Among 9 crystals that contain silicon, we seek one whose effective hole mass is 0.40 mₑ, within 0.08 mₑ. Calculations with r2SCAN in VASP check the candidates one at a time. Earlier calculations give the band gap of each candidate. The table lists them.

| candidate | structure | band gap (eV) |
|---|---|---|
| CrSi2 | P6_422 | 0.575 |
| LuNbSiGeO8 | I-4m2 | 3.335 |
| Si3Ge5Sn2 | Imm2 | 0.478 |
| SiP12O20 | I23 | 3.585 |
| CaAg2SiS4 | I222 | 0.912 |
| Si3Sn2C | P321 | 0.681 |
| In2Si2O7 | Fd-3m | 2.646 |
| Si2GeO6 | C2/c | 4.493 |
| HfSiO4 | R-3m | 2.203 |

A rule of thumb guides the next pick. In earlier results for crystals that contain silicon, those with a larger band gap mostly have a larger effective hole mass. The search begins with LuNbSiGeO8. The calculation gives 4.54 mₑ. Too high. Si3Ge5Sn2 has a smaller band gap, namely 0.478 eV, so it comes next. It gives 0.10 mₑ. Draw a straight line through the last two points. It reaches the target at a band gap of roughly 0.671 eV. Si3Sn2C, at 0.681 eV, is the closest match left. It gives 0.37 mₑ. That matches the target of 0.40 mₑ. The search ends here, after three runs.